Which of 13 crystals that contain oxygen has a band gap of 2.682 eV, within 0.200 eV? We calculate the band gap for one candidate at a time, with r2SCAN+D3(BJ) in GPAW.

We start from the mean atomic mass, which is known for all candidates:

| candidate | structure | mean atomic mass (u) |
|---|---|---|
| ZnAl2GeO6 | P-6m2 | 29 |
| Ba3MgO | Pm-3m | 90 |
| RuO4 | P-43n | 33 |
| Ge3Sb2O9 | P6_3/m | 43 |
| In2O | Pn-3m | 82 |
| ZnSn2O3 | P4/nmm | 58 |
| PtO2 | CdI2 type | 76 |
| MnH4Cl2O2 | C2/m | 18 |
| ScHO2 | P6_3/mmc | 19 |
| H2SeO3 | P1 | 21 |
| CaCuSn2O4 | P4mm | 51 |
| TiClO | Pmmn | 33 |
| ScHO2 | Pnma | 19 |

The mean atomic mass helps us here. In earlier results for crystals that contain oxygen, crystals with a higher mean atomic mass mostly had a smaller band gap.

First we calculate Ba3MgO. Its band gap is 0.000 eV. This lies below the target. So we move to a lower mean atomic mass. CaCuSn2O4 has 51 u and gives 0.000 eV. The result is too low. A crystal with a lower mean atomic mass should help. We choose MnH4Cl2O2, at 18 u, and get 2.851 eV. This crystal meets the target of 2.682 eV. The search ends after three runs.